We want to find the share of Co replaced by Rh at which Al2CoRu (P4/mmm) has a lattice parameter c of 5.9616 Å, to within 0.0070 Å. The calculations use PET-OMat-S in UPET. Keep in mind that the runs are limited to 0, 33.3, 66.7 and 100 %.

The first run, at 100 %, gives 6.0022 Å. We started at the edge of the range and landed too high. From here the search can only go one way, so we try 66.7 %. This gives 5.9627 Å. That meets the target, so we stop after two runs.